The aim here is to find the share of Br replaced by I that gives BeBr2 (Ibam) a band gap of 5.3 eV within 0.1 eV. All calculations were done with PBE+D3(BJ) in VASP. Only 0, 25, 62.5, 75 and 100 % can be used as settings.

At 75 %, the first calculation yields 4.1 eV. The first result lies below the target. To find out which way to go, I made a second run at 100 % and obtained 3.8 eV. That moved the result away from the target, so the next run was on the other side, at 62.5 %. It yields 4.2 eV. That moved the result toward the target without reaching it, so the next run was further along, at 25 %. It yields 4.9 eV. A straight line through the last two runs reaches the target at about 4 %. The nearest available setting is 0 %, which gives 5.3 eV. That is close enough to the target of 5.3 eV, and no further runs were needed.